We search 10 crystals that contain lead for one with a band gap of 4.54 eV, within 0.08 eV. Each candidate is calculated separately with WC in Elk 10.4.9. Before the calculations, the structures were relaxed with PBEsol.

The mean atomic mass of each candidate is already known:

```
candidate            structure  mean atomic mass (u)
GaPb                 NiAs type                138.46
Zn2Pb2Te2SeS              P3m1                113.92
HfNiPb            half-Heusler                148.13
CsPbI3        cubic perovskite                144.16
Pb6SeS5                  P-3m1                123.54
TiSnPb2O6                 I4/m                 67.70
CaPbF4                    R-3m                 53.88
Ge2PbTe2Se                P3m1                114.44
HgPbSeS                   P3m1                129.71
GaPb2SbO6               P4/mmm                 70.19
```

For crystals that contain lead, those with a higher mean atomic mass mostly have a smaller band gap. We use this to choose the next candidate.

We calculate HfNiPb first and get 0.26 eV. Below target. CaPbF4 has a lower mean atomic mass, 53.88 u, and gives 4.54 eV. That matches 4.54 eV. The search ends after two runs.